Which of 8 crystals of space group Cmcm has a volume per atom of 16.1 Å³, within 0.6 Å³? To find out, we calculate the volume per atom with PBE+D3(BJ) in VASP, one candidate at a time.

The table below gives the known mean atomic mass of each candidate.

```
candidate,mean atomic mass (u)
Rb,85.5
Hg,200.6
GeS,52.3
PbSe,143.1
SnS,75.4
PbS,119.6
BaSi,82.7
BN,12.4
```

Earlier results for crystals of space group Cmcm show that those with a higher mean atomic mass mostly have a larger volume per atom. We used this to guide our choice of candidates. First we calculate SnS, which gives 23.4 Å³. The result is above the target. Following the rule of thumb, we turn to a lower mean atomic mass and try GeS (52.3 u), which gives 20.6 Å³. If the result changes linearly with the mean atomic mass through the last two points, the target lies at about 15.2 u. We therefore take BN, whose mean atomic mass of 12.4 u is the closest left, and get 9.0 Å³. In all, three runs were made. Read together with the rule behind the search, their results put the mean atomic mass of the wanted crystal between 12.4 u and 52.3 u. No remaining candidate has a mean atomic mass in that range, so the search ends without a result. The closest was GeS, at 20.6 Å³.